Target: a minimum direct gap of 0.4 eV, within 0.1 eV. Candidates: 8 crystals of space group Imm2. Method: PBE+D3(BJ) in GPAW, one candidate at a time. The crystal structures were relaxed with PBE before these calculations.

Candidates and their known mean atomic mass:

| candidate | mean atomic mass (u) |
|---|---|
| Mg2Zn3O5 | 32.47 |
| Zn2CdS3 | 56.56 |
| Ga3As2P | 65.00 |
| Zn3Sn2O5 | 51.36 |
| Al2Ga3As3P2 | 54.98 |
| Al2Ga3Sb2As3 | 73.14 |
| AlGaInP3 | 50.74 |
| Ga3In2P5 | 59.37 |

Among crystals of space group Imm2, a higher mean atomic mass mostly goes with a smaller minimum direct gap. Earlier results show this, and the search uses it. First candidate: Zn3Sn2O5. Result: 1.0 eV. This is too high. So a crystal with a higher mean atomic mass is next: Ga3As2P, with 65.00 u. It gives 0.6 eV. A linear estimate from the last two results gives a mean atomic mass of about 71.82 u. The closest remaining candidate is Al2Ga3Sb2As3, at 73.14 u. The result is 0.4 eV. The search is complete. This is the crystal it was looking for.